Identifying a crystal with a given density of states near the Fermi level among crystals that contain ruthenium

Which of 15 crystals that contain ruthenium has a density of states near the Fermi level of 0.483 states/eV per atom, within 0.040 states/eV per atom? The density of states near the Fermi level is calculated for one candidate at a time with PBEsol in the unnamed plane-wave code. The mean atomic mass of each candidate is already known and is listed below.

```
candidate  structure  mean atomic mass (u)
Zn3Ru         I4/mmm                  74.3
Al3NiCuRu       P4mm                  50.7
AuRu         WC type                 149.0
Fe2Ni2Ru        R-3m                  66.0
RuSi       CsCl type                  64.6
InRu2W       Heusler                 125.2
Ba2RuBO6       Fm-3m                  48.3
Al3NiCuRu       P3m1                  50.7
Ti2RuSi2      P4/mbm                  50.6
IrRuSi4       P4/mmm                  67.6
RuPbBi2O6       Pmm2                  82.2
PdRuSi          Amm2                  78.5
AlRu7          Fm-3m                  91.8
TaVRuW         F-43m                 129.2
Ru2Ge3        I4/mmm                  84.0
```

In crystals that contain ruthenium, as earlier results show, those with a higher mean atomic mass mostly also have a higher density of states near the Fermi level. The search is directed accordingly.

We start with AlRu7, which gives 1.138 states/eV per atom. Because this is too high, the search moves to Ba2RuBO6, a crystal with a lower mean atomic mass of 48.3 u. Its result is 0.431 states/eV per atom. Because this is too low, the search moves to Al3NiCuRu (P4mm), a crystal with a higher mean atomic mass of 50.7 u. Its result is 0.378 states/eV per atom. Against the expected trend, Al3NiCuRu (P4mm) moves the result away from the target, which shows that the mean atomic mass is not all that counts. We continue the search. Since the result is too low, the next candidate should have a higher mean atomic mass. We choose RuSi, with 64.6 u, and obtain 0.116 states/eV per atom. The calculation for RuSi does not follow the rule of thumb, since the result moves away from the target. Other factors besides the mean atomic mass matter, so we continue. Since the result is too low, the next candidate should have a higher mean atomic mass. We choose Ru2Ge3, with 84.0 u, and obtain 0.746 states/eV per atom. A linear estimate from the last two results places the target near a mean atomic mass of 75.9 u. The closest remaining candidate is Zn3Ru (74.3 u), which yields 0.471 states/eV per atom. This value agrees with the target of 0.483 states/eV per atom within the tolerance, so this crystal is the one looked for.